We ask which of 9 crystals of space group Fd-3m has a maximum zone-centre phonon frequency without LO shift of 299.0 cm⁻¹, within 20.0 cm⁻¹. The maximum zone-centre phonon frequency without LO shift is calculated with MACE-MPA-0 in MACE 0.3.16, one candidate at a time.

Earlier calculations give the bulk modulus of each candidate, as listed in the following table.

| candidate | bulk modulus (GPa) |
|---|---|
| Sc2Ti2O7 | 192 |
| Al3Te4 | 51 |
| Hf3N4 | 200 |
| Lu2Hf2O7 | 193 |
| RbOs2Se6 | 38 |
| CdNiO2 | 174 |
| In3O4 | 110 |
| KTe2O6 | 97 |
| Sn2As2O7 | 153 |

Earlier results give a useful pointer here: among crystals of space group Fd-3m, those with a higher bulk modulus tend, in most cases, to have a higher maximum zone-centre phonon frequency without LO shift as well.

1. The first candidate is Lu2Hf2O7, and its maximum zone-centre phonon frequency without LO shift comes out as 800.0 cm⁻¹.
2. Being above the target, this result leads us to Al3Te4, which has a lower bulk modulus of 51 GPa. The calculation returns 304.3 cm⁻¹.

This crystal is therefore the one being looked for, and the search stops.